The aim is to find which of 12 sheets that contain tin has an effective hole mass of 1.323 mₑ, to within 0.030 mₑ. The effective hole mass is calculated for one candidate at a time with rev-vdW-DF2 in VASP.

Earlier calculations give the following band gap for the candidates:

```
candidate	form	band gap (eV)
Hf2SnS6	single layer	1.0
CdSnI3Br	single layer	1.8
V2Sn3O8	2 layers	2.1
Sn2BiSb3Te8	2 layers	0.4
Pt2SnSe4S2	single layer	1.6
GeSnSeS	3 layers	0.6
Ge2Sn2TeSe3	single layer	0.7
Ge3SnSe4	2 layers	0.9
ZnSnTe2	single layer	1.0
Sn4Te2SeS	single layer	0.6
Sn2SeS3	3 layers	0.8
SnPS3	single layer	1.7
```

The choice is guided by earlier results for sheets that contain tin: in these, the effective hole mass is mostly larger where the band gap is larger. Starting with Sn4Te2SeS, the result is 0.330 mₑ. The result falls short of the target, so a crystal with a larger band gap is needed. V2Sn3O8, with 2.1 eV, gives 1.304 mₑ. With 1.304 mₑ, V2Sn3O8 meets the target of 1.323 mₑ. This required two runs in all.